Using mBJ in VASP 6.6.1, we determine the shear strain between [110] and [001] at which BaTiO3 (cubic perovskite) attains a band gap of 2.597 eV, to within 0.008 eV. All crystal structures are relaxed beforehand with LDA. We compute this quantity only at 0, +1.8, +3.6 and +5.4 %.

A first calculation at 0 % gives 2.762 eV. The search starts at one end of the range, where the value turns out too high. The remaining settings all lie on one side, and the run with +3.6 % returns 2.655 eV.

The straight line through the two most recent points crosses the target at roughly +5.6 %. Running at +5.4 %, as close as the settings allow, gives 2.594 eV. With this value inside the tolerance around the target of 2.597 eV, the search concludes.